Among 13 crystals that contain selenium, a crystal with a maximum atomic spin moment within 0.04 μB of 0.69 μB is sought. Each candidate is calculated in turn with PBE+D3(BJ), using GPAW 26.7.0. For each candidate, the volume per atom from earlier calculations is given in the table.

```
candidate	volume per atom (Å³)
NbVSe2S2 (P3m1)	18.95
HfV4Se5S5 (P3m1)	18.56
VW3Se2S6 (P3m1)	17.74
Ti2VSnSe8 (P-3m1)	21.45
VAlTe2Se2 (Pm)	22.80
Ta2Re2SeS7 (P3m1)	18.14
VSnSe4 (P-3m1)	22.34
NbV3Se4S4 (P-6m2)	18.46
TiSnSeS3 (P3m1)	21.03
VMo2Se3S3 (P3m1)	18.08
Hf2VSe2S4 (Cm)	20.70
ReMo3SeS7 (P3m1)	17.45
NbVSe4 (P2/m)	19.89
```

For crystals that contain selenium, earlier results indicate that the maximum atomic spin moment is mostly larger where the volume per atom is larger. The choice of candidates follows this.

1. The first candidate is ReMo3SeS7, with a maximum atomic spin moment of 0.36 μB.
2. This is too low, so a crystal with a larger volume per atom is next: NbVSe2S2, with a volume per atom of 18.95 Å³. It gives 0.81 μB.
3. From a straight line through the two latest results, the target corresponds to a volume per atom of roughly 18.55 Å³. Among the remaining crystals, HfV4Se5S5 (18.56 Å³) is closest. Its result is 0.98 μB.
4. Contrary to the rule of thumb, HfV4Se5S5 lies further from the target. The volume per atom alone does not decide the result, and the search goes on. Being above the target, this calls for a smaller volume per atom. VW3Se2S6, at 17.74 Å³, gives 0.70 μB.

With a result inside the tolerance, this is the crystal sought, found after four runs.